Using MS-PBEl in VASP, the minimum direct gap of 13 crystals of four elements is calculated one at a time until one comes to 2.78 eV, within 0.08 eV.

Here are the candidates with their mean atomic masses, which are known in advance:

```
candidate   structure  mean atomic mass (u)
CaGaAsO        P6_3mc                 50.18
ScZnGaO4          R3m                 34.87
AlGa2Ag3O6       C2/m                 48.84
CaInAsO        P6_3mc                 61.45
Sr2CuAuO4        C2/m                 62.47
AlGa2Cu3O6       C2/m                 37.76
SrMoTeO6         P312                 45.24
AgSiBO4           I-4                 30.11
Sr2AgAuO4        C2/m                 68.01
YScV2O8           I-4                 30.31
AgSnBO4           I-4                 43.06
Li3AlGa2O6      P-31m                 23.60
CaAlAsO        P6_3mc                 39.50
```

What helps here is that, for crystals of four elements, earlier results show a higher mean atomic mass mostly going with a smaller minimum direct gap. I picked candidates on that basis.

1. I started with Sr2AgAuO4, which gave 1.84 eV.
2. Too low, so the search moved to a lower mean atomic mass. The next candidate, CaInAsO with 61.45 u, gave 1.02 eV.
3. Here the rule of thumb failed: CaInAsO moved the result away from the target. Other things besides the mean atomic mass play a part, and the search went on. Since the result is below the target, I moved to a lower mean atomic mass and took CaAlAsO (39.50 u), which gave 2.82 eV.

That matches the target of 2.78 eV within the tolerance, so this is the crystal I was looking for. It took three runs to find it.